**Which strain along [010] under uniaxial stress gives Ni3Ag2Sn2 (C2/m) the volume per atom we want?**

In this exercise, we look for the strain along [010] under uniaxial stress at which Ni3Ag2Sn2 (C2/m) has a volume per atom of 17.45 Å³, to within 0.01 Å³. The calculations use PET-OMat-S in UPET. In this exercise, calculations are limited to -1.5, -0.75, 0, +0.75 and +1.5 %.

Starting at 0 %, we obtain 17.50 Å³. We move to -0.75 %, since the value so far is too high and stretching a crystal usually gives it more volume. This run gives 17.48 Å³. From a straight line through the last two points, the target should lie near -1.88 %. The closest setting we can use is -1.5 %, and there the result is 17.44 Å³. This is within the tolerance, so the search ends here.